Screening point defects in crystals that contain silicon by substitution energy

Among 15 point defects in crystals that contain silicon, which one reaches a substitution energy of 1.74 eV within 0.10 eV? The substitution energy is calculated for a single candidate at a time, using PBEsol in the unnamed code.

The following table summarises what earlier calculations tell us about the change in volume per atom of each candidate.

```
candidate     crystal structure                      defect  change in volume (%)
Si2GeN4                      Pm  Ce-doped, cell of 42 atoms                  3.95
CaFe2Si4O12                  C2   F-doped, cell of 38 atoms                  1.00
SiO2                   P4_2/mnm  Re-doped, cell of 48 atoms                  2.50
SiGeO4                     Cmmm   F-doped, cell of 24 atoms                  3.87
Ti2SiGe                    Pmmm  Ga-doped, cell of 32 atoms                  0.26
PdPt3Si4                     Pm  Al-doped, cell of 32 atoms                  0.18
NbPt2Si3                 Pmc2_1  Ge-doped, cell of 24 atoms                  0.65
SiGe                       R-3m  Mg-doped, cell of 28 atoms                  1.24
NiSi2                  fluorite  Mn-doped, cell of 24 atoms                 −0.53
Ni8Si3Ge                     Pm  Zn-doped, cell of 24 atoms                  1.60
CoPdSi                    P-62m  Ge-doped, cell of 27 atoms                  0.81
Pd2Pt2SiGe                   Cm  Sb-doped, cell of 36 atoms                  2.15
Ni4SiGe                  Pmn2_1  Al-doped, cell of 24 atoms                  0.49
Pd2Si                     P-62m  Pt-doped, cell of 27 atoms                  0.26
Ni4Pt4Si5Ge3                 Pm  Co-doped, cell of 32 atoms                 −0.29
```

Within point defects in crystals that contain silicon, earlier results show the changes in volume per atom and substitution energies mostly rising together, with a larger change in volume per atom usually meaning a higher substitution energy. This is what guides our choice.

We start with F-doped SiGeO4, which gives 2.27 eV.

The result is above the target, so we pick a crystal with a smaller change in volume per atom. Re-doped SiO2, at 2.50 %, gives 6.47 eV.

For Re-doped SiO2 the result moved the wrong way, against the rule of thumb, which shows that the change in volume per atom does not settle everything. The search continues. To bring the result down, we choose Mn-doped NiSi2, whose change in volume per atom is smaller at −0.53 %. The calculation gives 0.36 eV.

From the last two results, a straight line reaches the target at a change in volume per atom of about 0.15 %. We take Al-doped PdPt3Si4 (0.18 %), the nearest remaining candidate, and get −0.78 eV.

Al-doped PdPt3Si4 takes us further from the target, which the rule of thumb does not predict. The change in volume per atom alone does not decide the outcome, so the search goes on. To bring the result up, we choose Sb-doped Pd2Pt2SiGe, whose change in volume per atom is larger at 2.15 %. The calculation gives 1.68 eV.

So this is the crystal in question, and no further candidates need to be checked.